## Screening crystals of four elements for a target mean nearest-neighbour distance

The task is to pick out, among 15 crystals of four elements, one with a mean nearest-neighbour distance of 2.091 Å, within 0.030 Å. Each candidate is calculated in turn with PET-MAD-S 1.6 in UPET.

What is known beforehand is the mean atomic mass of each crystal, listed in the table below.

| candidate | mean atomic mass (u) |
|---|---|
| Mg10TeSe8S (Cm) | 51.7 |
| Mg2Cd2Te3Se (C2) | 91.9 |
| CsTiTlBr6 (P3m1) | 96.1 |
| ZnCd2Br4F2 (Immm) | 72.0 |
| LiAlPtSn (F-43m) | 86.9 |
| AlIn4As3P2 (I-4m2) | 77.3 |
| SrAl2SnO6 (I-42m) | 35.6 |
| Hf2Nb3CN4 (Cm) | 70.4 |
| CsCd4AsN2 (P4/mmm) | 85.7 |
| AlAuMo2O8 (P2) | 45.3 |
| Cd3TeSeS (Imm2) | 96.0 |
| ScGaInN3 (I4mm) | 45.3 |
| Sr2ZrTiO6 (I4/m) | 41.0 |
| Al2In3Sb4As (R3m) | 96.0 |
| Al2Ga2SbAs3 (Pmm2) | 67.5 |

Past results for crystals of four elements suggest that a higher mean atomic mass mostly comes with a larger mean nearest-neighbour distance. The search leans on that tendency when picking candidates.

1. For ZnCd2Br4F2, the first crystal tried, the result is 2.340 Å.
2. Being too high, the result points towards a lower mean atomic mass, so Mg10TeSe8S is tried next. Its mean atomic mass is 51.7 u, and it yields 2.562 Å.
3. Against expectation, Mg10TeSe8S takes the value away from the target. The mean atomic mass alone cannot decide the matter, and the search goes on. Since the value is above the target, the search moves to a crystal with a lower mean atomic mass, namely SrAl2SnO6 (35.6 u), which gives 1.978 Å.
4. Joining the last two results with a straight line points to a mean atomic mass of about 38.7 u. Among those still untried, Sr2ZrTiO6 (41.0 u) is nearest, and its result is 2.105 Å.

This result is close enough to the target of 2.091 Å, which makes this crystal the one sought.